## Screening crystals that contain aluminium for a given minimum direct gap

The search looks among 9 crystals that contain aluminium for one with a minimum direct gap of 1.3 eV, within 0.1 eV. Each candidate is calculated in turn with PBE+D3(BJ) in VASP. The table lists the candidates with their known mean atomic mass.

| candidate | structure | mean atomic mass (u) |
|---|---|---|
| Al5AsP4 | I-4 | 33.37 |
| Al2SeS2 | P-3m1 | 39.41 |
| AlAuSe2 | Pmn2_1 | 95.47 |
| GaAlN2 | Pmn2_1 | 31.18 |
| AlB5P3N3 | Cm | 18.00 |
| Al4Se3S | P-6m2 | 47.11 |
| Al2BiBr | Cm | 85.71 |
| Al4Te2SeS | Pm | 59.27 |
| AlIn2B3N6 | P-6 | 31.09 |

Among crystals that contain aluminium, a higher mean atomic mass mostly goes with a smaller minimum direct gap, according to earlier results. The search made use of this.

The first candidate is GaAlN2. Its minimum direct gap is 2.9 eV. This lies above the target. A higher mean atomic mass is needed. Al2BiBr has 85.71 u and gives 0.3 eV. The last two results define a straight line. It reaches the target near a mean atomic mass of 64.74 u. Al4Te2SeS, with 59.27 u, is closest. It yields 1.0 eV. By a linear estimate, the target lies at a mean atomic mass of about 47.94 u. The nearest candidate left is Al4Se3S (47.11 u). It gives 2.1 eV. Of the values computed in four runs, the one for Al4Te2SeS (1.0 eV) came closest. By those results and the search rule, the wanted crystal should have a mean atomic mass between 47.11 u and 59.27 u. No untried candidate falls there, so the search ends without a result.